**Which of the crystals that contain gold has the effective hole mass we want**

I looked for a crystal with an effective hole mass of 0.69 mₑ, within 0.04 mₑ, among 10 crystals that contain gold, working through them one at a time with PBEsol in VASP 6.6.1.

The table below lists the band gap of each candidate, taken from earlier calculations.

```
candidate,structure,band gap (eV)
ScAuO2,R-3m,1.819
KAuO2,P2_1/c,0.852
NaLaAu4O8,I-4,1.547
Al4Ag3AuO8,Imm2,0.898
La2YAu3O6,C2/m,2.465
LiAuH2S2,Pm,0.713
AgAu3Hg4Te4I4,Pm,0.434
K3AuSi3Ge,Pmn2_1,0.758
Au8SO3,P-42m,0.417
AgAuHg2Te2I2,Pmc2_1,0.577
```

In earlier results for crystals that contain gold, the ones with a larger band gap mostly have a larger effective hole mass too, so I picked candidates with that in mind.

I started with AgAu3Hg4Te4I4, whose effective hole mass came out at 0.25 mₑ. Being too low, the result pointed to a crystal with a larger band gap. That was LiAuH2S2, at 0.713 eV, with a result of 0.32 mₑ. Since the result was below the target, I moved to Al4Ag3AuO8, with a larger band gap of 0.898 eV, and got 0.50 mₑ. That is too low, so next I took a crystal with a larger band gap: NaLaAu4O8, whose band gap is 1.547 eV. It gave 3.78 mₑ. No match turned up. Based on the rule behind the search and on what we have so far, the band gap of the crystal we are after ought to lie between 0.898 eV and 1.547 eV. The untried candidates all fall outside that range, so the search stops here, with Al4Ag3AuO8 at 0.50 mₑ as the closest result.